The task is to find, among 8 crystals that contain bismuth, one with an effective electron mass within 0.02 mₑ of 0.83 mₑ. Each candidate requires a separate PBEsol calculation in VASP 6.6.1. The table lists the band gap of each candidate as obtained in earlier calculations.

| candidate | structure | band gap (eV) |
|---|---|---|
| LiBiSe2 | R-3m | 0.90 |
| VPb2BiO6 | Amm2 | 1.25 |
| CsNb2BiO7 | P4/mmm | 1.56 |
| KGe2BiO6 | I-42m | 1.17 |
| LaSc2BiO6 | P4/mmm | 1.78 |
| ScBiSeO2 | Cmcm | 0.92 |
| In2Ag3BiO6 | C2/m | 1.83 |
| Na6BiSbO8 | P2 | 1.34 |

The choice is guided by earlier results for crystals that contain bismuth, in which a larger band gap was mostly accompanied by a larger effective electron mass. The first run, on ScBiSeO2, yields 0.50 mₑ. Since the value lies below the target, Na6BiSbO8 is chosen for its larger band gap of 1.34 eV. It yields 0.42 mₑ. The result for Na6BiSbO8 moved away from the target, contrary to the rule of thumb, so the band gap does not determine the outcome alone. The search continues. Since the value lies below the target, In2Ag3BiO6 is chosen for its larger band gap of 1.83 eV. It yields 0.96 mₑ. A linear estimate gives about 1.71 eV for the band gap required. Among the candidates not yet calculated, LaSc2BiO6 is closest at 1.78 eV. Its result is 0.83 mₑ. With this result the crystal matches the target of 0.83 mₑ within the tolerance, and the search stops.